Which of the 13 crystals of space group Imm2 has a minimum direct gap of 1.5 eV? A result within 0.1 eV is accepted, and the minimum direct gap is obtained for each candidate separately from LDA calculations in CP2K 2026.2.

Earlier calculations give the volume per atom of the candidates, which is tabulated below.

```
candidate    volume per atom (Å³)
AlGa2As3                   22.253
Sc2Al2GaAs5                24.014
Ga2InP3                    21.317
Zn2CdS3                    20.429
AlGa2SbAs2                 24.121
Zn2CdSe3                   23.560
Sc2Al2GaN5                 11.770
Ga3As2P                    21.336
MgCd2S3                    23.720
Sc2Al2GaP5                 21.650
Sc2Al2GaSb5                30.193
Sc2GeTe2Se2                24.812
SiGe2                      20.990
```

For crystals of space group Imm2, earlier results indicate that the minimum direct gap is mostly smaller where the volume per atom is larger. This trend is used in choosing the next candidate.

The first candidate is AlGa2SbAs2, and its minimum direct gap is found to be 0.5 eV. This is too low, so a crystal with a smaller volume per atom is taken next: Zn2CdS3, whose volume per atom is 20.429 Å³. It gives 1.5 eV. This result is within the tolerance of the target, so the search among the crystals is complete.